Which crystal, of 12 crystals of space group Pmn2_1, reaches a mean nearest-neighbour distance of 2.4504 Å, within 0.0300 Å? Candidates are calculated singly with r2SCAN in the unnamed plane-wave code. Each candidate's mean atomic mass, known beforehand, is given below.

| candidate | mean atomic mass (u) |
|---|---|
| VWO4 | 49.8 |
| GaAlAs2 | 61.6 |
| Ge3Sn | 84.1 |
| Ti2NiPtSi2 | 67.6 |
| FeCoB2 | 34.1 |
| GaAlN2 | 31.2 |
| ScInO3 | 41.6 |
| InAlSb2 | 96.3 |
| Li3TaO4 | 33.2 |
| GaAlP2 | 39.7 |
| HgSO4 | 49.4 |
| AuSnSb | 145.8 |

The choice is guided by earlier results for crystals of space group Pmn2_1: where the mean atomic mass is higher, the mean nearest-neighbour distance is mostly larger as well.

Starting with HgSO4 gives 1.6105 Å. Since the value is too low, AuSnSb is tried next for its higher mean atomic mass of 145.8 u. It gives 2.7369 Å. Above the target. Ge3Sn has a lower mean atomic mass, 84.1 u, and gives 2.4993 Å. A linear estimate from the last two results gives a mean atomic mass of about 71.4 u. The closest remaining candidate is Ti2NiPtSi2, with 67.6 u. It gives 2.4317 Å. That matches 2.4504 Å within the tolerance. The search stops after four runs.